Finding the biaxial strain in the (001) plane that gives FePt (P4/mmm) a target Fermi velocity

This search looks for the biaxial strain in the (001) plane that brings the Fermi velocity of FePt (P4/mmm) to 4.402 ×10⁵ m/s, to within 0.005 ×10⁵ m/s, using LDA calculations in VASP 6.6.1. Only the settings -1, 0, +0.5 and +1 % are supported for runs.

The search starts at 0 %, where the result is 4.356 ×10⁵ m/s. Too low, but a single run cannot show which way to move. The second run, at -1 %, yields 4.300 ×10⁵ m/s. From the last two runs, a linear estimate places the target at about +0.82 %. At +1 %, the nearest setting available, the result is 4.400 ×10⁵ m/s. The result matches the target 4.402 ×10⁵ m/s within the tolerance, so no further runs are needed.